Among 12 crystals that contain niobium, we looked for one with a formation energy of -1.055 eV/atom, allowing 0.090 eV/atom, and evaluated the candidates one by one with AM05 in SIESTA. From earlier calculations, the candidates have the following values of mean nearest-neighbour distance.

| candidate | structure | mean nearest-neighbour distance (Å) |
|---|---|---|
| Sr2NbBiO6 | Amm2 | 2.04 |
| NbMo | CsCl type | 2.77 |
| NaLiNb2O6 | R3 | 1.97 |
| NbVZnCdO7 | P1 | 1.83 |
| NbP | P6_3/mmc | 2.43 |
| Nb5Mo3 | R32 | 2.64 |
| Li2TaNbS6 | R3 | 2.38 |
| TiNb3N2 | Imm2 | 2.07 |
| Na2TaNbS6 | R3 | 2.45 |
| NbSeO | Cmmm | 2.22 |
| Nb2Se5 | I4/mmm | 2.44 |
| NbAlRu2 | Heusler | 2.65 |

The choice is guided by earlier results for crystals that contain niobium, in which a larger mean nearest-neighbour distance mostly came with a higher formation energy.

For NbSeO, the first candidate, the formation energy is -1.513 eV/atom. The result is under the target, so the next choice was Li2TaNbS6, with its larger mean nearest-neighbour distance of 2.38 Å. It gives -1.109 eV/atom. The target, -1.055 eV/atom, is thus matched within the tolerance, and the search ends with this crystal after two runs.